## A survey of crystals that contain magnesium in pursuit of a target effective electron mass

The task is to find, among 11 crystals that contain magnesium, one whose effective electron mass equals 0.44 mₑ to within 0.02 mₑ. Candidates are calculated one after another with PBEsol, using VASP 6.6.1. Earlier calculations provide the band gap of each candidate, as listed below.

| candidate | band gap (eV) |
|---|---|
| MgCdHgTe3 (Imm2) | 0.6 |
| MgSc2S4 (spinel) | 1.5 |
| Mg3Zn5Se8 (Pm) | 1.6 |
| MgZn3Se4 (P-4m2) | 1.5 |
| MgZn3Cd4Te5Se3 (Pm) | 0.6 |
| Mg3Pb3Se2S4 (Cm) | 0.9 |
| Mg2Cd6Te3Se4S (Cm) | 0.7 |
| Mg4TiN4 (P-43m) | 2.3 |
| Mg5PbSe4S2 (Cm) | 1.5 |
| Mg2Cd2Te3Se (C2) | 1.4 |
| Mg2Zn3CdS6 (P3m1) | 1.7 |

For crystals that contain magnesium, earlier work suggests a general tendency: where the band gap is larger, the effective electron mass is mostly larger as well. The search makes use of this. Beginning with Mg2Cd2Te3Se, the effective electron mass is found to be 0.13 mₑ. The last result lies below the target, which points to a crystal with a larger band gap. Mg3Zn5Se8, at 1.6 eV, produces 0.13 mₑ. Too low, then. Moving to a larger band gap leads to Mg2Zn3CdS6 (1.7 eV), for which the calculation returns 0.20 mₑ. Since the value is too low, the next candidate should have a larger band gap. Mg4TiN4, with 2.3 eV, gives 2.60 mₑ. No crystal emerged from this search. According to the results and the rule that steered it, the crystal in question ought to have a band gap of between 1.7 eV and 2.3 eV, but none of the candidates still untried lies there. The nearest value, 0.20 mₑ, belonged to Mg2Zn3CdS6.